We look for the pressure that brings the lattice parameter c of Ge5C7 (P3m1) to 18.80 Å, within 0.02 Å, calculating each setting with GFN1-xTB in tblite. Only the settings 0, 1, 2 and 4 GPa are available, so the search is limited to these values.

Run one is at 0 GPa. It gives 19.11 Å. Because pressure usually shortens the lattice parameters and the current value is too high, the next setting to try is 2 GPa. This yields 18.81 Å. This is within the tolerance, so the search ends here.